AlGa2Sb2As (Imm2): the biaxial strain in the (001) plane that gives a density of 5.002 g/cm³ within 0.009 g/cm³ is sought. Each run uses r2SCAN in GPAW 26.7.0. We can compute at -3, -2, -1 and 0 %, and at no setting in between.

The first calculation, at -3 %, returns 5.183 g/cm³. Current result: too high. Because stretching a crystal usually lowers its density, -2 % is the setting to try next. The run gives 5.122 g/cm³.

Straight-line estimate: 0.0 %. Next run at 0 %, the nearest available, returns 5.007 g/cm³. That meets the target of 5.002 g/cm³ within tolerance. Search closed after three runs.